## Ni2Ge (P6_3/mmc): lattice parameter a against pressure

At which pressure does the lattice parameter a of Ni2Ge (P6_3/mmc) reach 3.984 Å, within 0.005 Å? Calculations with PET-OMat-S in UPET 0.3.1 answer this. The runs are limited to 0, 5, 10, 15 and 20 GPa.

The first run, at 0 GPa, gives 4.011 Å.

So far the result is too high. Since pressure usually shortens the lattice parameters, the next run uses 10 GPa. The result is 3.955 Å.

Drawing a straight line through the last two results gives about 4.8 GPa. The nearest setting we can use is 5 GPa. There the value is 3.981 Å.

That is within the tolerance. The search ends at 5 GPa, with 3.981 Å, after three runs.